At which shear strain between [100] and [010] does the mean nearest-neighbour distance of ScInN2 (C2/m) reach 2.2478 Å, within 0.0020 Å? Calculations with PET-MAD-S 1.6 in UPET answer this. Results can be obtained at 0, +1.12, +2.25 and +3.38 % only.

A first calculation at 0 % yields 2.2679 Å.

The first run used a setting at one end of the range. Its value was too high. Only settings on one side remain. The next run uses +2.25 %. It gives 2.2479 Å.

This matches the target of 2.2478 Å within the tolerance. The search stops here.